It was to be determined which of 16 crystals that contain sulfur has a density of 8.512 g/cm³ within 0.200 g/cm³. Candidates were calculated one after the other using CP2K at the LDA level.

The mean atomic mass was available for every candidate in advance and is tabulated below.

```
candidate      structure  mean atomic mass (u)
Bi4Te4SeS           P2/m                   146
CdHgS2              P3m1                    94
Fe2SeS              P4mm                    56
TiMoTe3S            P3m1                    93
Hg7SeS6             Imm2                   120
Ga2CuAgTe2SeS         P1                    85
Mg5TeSeS3           Imm2                    42
Mg2SeS                Cm                    40
Pb4TeSe2S           Pmmm                   143
CaZn6CdS8          P-42m                    50
Zn2TeS                Cm                    73
PbSnS2              Pmm2                    98
MgIn2S4           spinel                    55
Na3BS3              C2/c                    25
Al4Se3S               Cm                    47
NiS            NiAs type                    45
```

The selection is guided by earlier results for crystals that contain sulfur, in which a higher mean atomic mass mostly went with a higher density.

1. The calculations began with Na3BS3, whose density came out as 2.167 g/cm³.
2. Since the last result was too low, a candidate with a higher mean atomic mass was taken. For Pb4TeSe2S (143 u), 8.618 g/cm³ was obtained.

The target of 8.512 g/cm³ is thus met within the tolerance, and the search is concluded after two runs.